Locating a crystal with a given minimum optical phonon frequency among crystals of space group C2

Among 8 crystals of space group C2, the one with a minimum optical phonon frequency of 56.9 cm⁻¹, within 2.0 cm⁻¹, is sought. The minimum optical phonon frequency is calculated for one candidate at a time, with PET-MAD-S 1.6 in UPET 0.3.1.

The mean atomic mass of each candidate is available beforehand. It is shown here.

```
candidate    mean atomic mass (u)
Cu2NCl                         44
MgAlInTe2S2                    69
Hf3Ge3N8                       62
In2AsP                         84
Al2AsP                         40
Ga2AsP                         61
Si2SnO6                        30
Y4N3F3                         45
```

For crystals of space group C2, earlier results indicate that a higher mean atomic mass mostly goes with a lower minimum optical phonon frequency. The candidates are chosen with this in mind.

First, Ga2AsP is calculated. The result is 79.7 cm⁻¹. Too high a value is found. Next comes In2AsP, whose mean atomic mass is higher, at 84 u. The result is 54.4 cm⁻¹. The value is too low. The next candidate, MgAlInTe2S2, has a lower mean atomic mass (69 u). For it, 56.8 cm⁻¹ is obtained. This is the crystal that was looked for, and the search ends.